Which biaxial strain in the (110) plane gives the wanted volume per atom for GaIn2P3 (I-4m2)

The task is to find the biaxial strain in the (110) plane at which the volume per atom of GaIn2P3 (I-4m2) reaches 23.339 Å³, within 0.040 Å³. Calculations with PBEsol in VASP answer it. Only -3, -2, -1 and 0 % can be used. Other settings are not available for runs.

The first run is at 0 %. It gives 23.539 Å³.

So far the result is too high. Since stretching a crystal usually gives it more volume, the search moves to −2 %. That run gives 23.075 Å³.

The last two runs suggest, on a straight line, a setting of about −0.9 %. The nearest available one is −1 %. At −1 %, the value is 23.312 Å³.

This is within the tolerance. The search ends.

The following table gathers every run from the text. Each appears in the order it was made.

\begin{tabular}{lr}
\hline
strain (\%) & volume per atom (Å³) \\
\hline
0 & 23.539 \\
-2 & 23.075 \\
-1 & 23.312 \\
\hline
\end{tabular}